Identification of a crystal with a given formation energy among crystals that contain zirconium

Among 12 crystals that contain zirconium, one with a formation energy of -0.662 eV/atom, within 0.100 eV/atom, was sought. The formation energy was calculated for one candidate at a time with SevenNet at the SevenNet-l3i5 level. From earlier calculations, the following values of mean nearest-neighbour distance are available for the candidates.

```
candidate           mean nearest-neighbour distance (Å)
ZrHfCN (P2/m)                                      2.29
Zr3HfNi7Ge6 (R-3m)                                 2.51
ZrTa3Si8 (Amm2)                                    2.55
ZrHfTiGeO8 (I-4)                                   1.88
Ce2ZrO6 (P-3m1)                                    2.27
Zr2HfGeO8 (P-42m)                                  1.97
ZrIr3 (Cu3Au type)                                 2.82
Zr2N2O (I4/mmm)                                    2.06
ZrWC (P3m1)                                        2.17
Zr3NbO8 (Pmm2)                                     2.08
Y2ZrPbO6 (I-42m)                                   2.22
ZrTiPb2O6 (Fm-3m)                                  2.17
```

Earlier results for crystals that contain zirconium show that those with a larger mean nearest-neighbour distance mostly have a higher formation energy. This is used to guide the choice of candidates.

The search was started with Zr2N2O. Its formation energy was found to be -2.064 eV/atom. Since the last result was too low, a candidate with a larger mean nearest-neighbour distance was taken. For ZrHfCN (2.29 Å), -1.404 eV/atom was obtained. Drawing a straight line through the previous two results pointed to a mean nearest-neighbour distance of about 2.55 Å. Among those left, ZrTa3Si8 (2.55 Å) was closest. Its result was -0.479 eV/atom. A linear estimate from the last two results placed the target at a mean nearest-neighbour distance of about 2.50 Å. The nearest candidate left was Zr3HfNi7Ge6 (2.51 Å), which gave -0.684 eV/atom. This crystal is therefore the one that was sought, and the search is ended.